Selection of a crystal with a given net spin moment per atom from crystals that contain iron

Which of 10 crystals that contain iron has a net spin moment per atom of 1.105 μB, within 0.060 μB? The net spin moment per atom is calculated with PBEsol in Quantum ESPRESSO, one candidate at a time.

The density of states near the Fermi level of each candidate is known from earlier calculations and is listed in the following table.

```
candidate           DOS within 0.2 eV of the Fermi level (states/eV per atom)
VFeN2 (P-4m2)                                                           0.771
MnFe (CsCl type)                                                        1.081
Fe2CoCu3Pt2 (Pmm2)                                                      0.679
KLaTaFeO6 (F-43m)                                                       0.177
MnFe2CoB2 (Cm)                                                          0.702
MnFeTe2 (P-3m1)                                                         0.523
Fe2Co3Ni2Pt (Pmmm)                                                      0.762
FeCu (R-3m)                                                             0.840
Fe3Ni2Pd (C2/m)                                                         0.821
Nb2CrFe (P4/mmm)                                                        0.733
```

Earlier results for crystals that contain iron show that a higher density of states near the Fermi level mostly goes with a larger net spin moment per atom. This is used to guide the choice of candidates.

The first crystal calculated is Fe3Ni2Pd, with a net spin moment per atom of 1.601 μB. Too high a value calls for a lower density of states near the Fermi level, and Fe2CoCu3Pt2, with 0.679 states/eV per atom, is calculated next, yielding 1.073 μB. The search is ended here, since this crystal is the one sought. It was found after two runs.